Using PBEsol in FLEUR MaX-R8.1, I calculate the density of states near the Fermi level of 9 crystals of space group P-3m1 that contain silicon one at a time until one gives 0.239 states/eV per atom within 0.010 states/eV per atom. The crystal structures had been relaxed with r2SCAN before these calculations.

I already have the mean atomic mass for every candidate, as listed here.

```
candidate  mean atomic mass (u)
Co2PdSi6                   43.6
SrAl2Si2                   39.6
Ni2RuSi6                   43.0
Co2NiSi6                   38.3
Co2RuSi6                   43.0
Co2PtSi6                   53.5
AlCo2Si2                   40.2
RuMo2Si6                   51.3
Ir2RuSi6                   72.7
```

Among crystals of space group P-3m1 that contain silicon, those with a higher mean atomic mass have mostly shown a higher density of states near the Fermi level in earlier results. I relied on this when selecting candidates. The first candidate is SrAl2Si2, with a density of states near the Fermi level of 0.149 states/eV per atom. That is too low, so I take a crystal with a higher mean atomic mass next: RuMo2Si6, with 51.3 u. It gives 0.543 states/eV per atom. To bring the value down, I pick Ni2RuSi6, with a lower mean atomic mass (43.0 u), and get 0.242 states/eV per atom. It matches the target of 0.239 states/eV per atom, so the search ends with this crystal.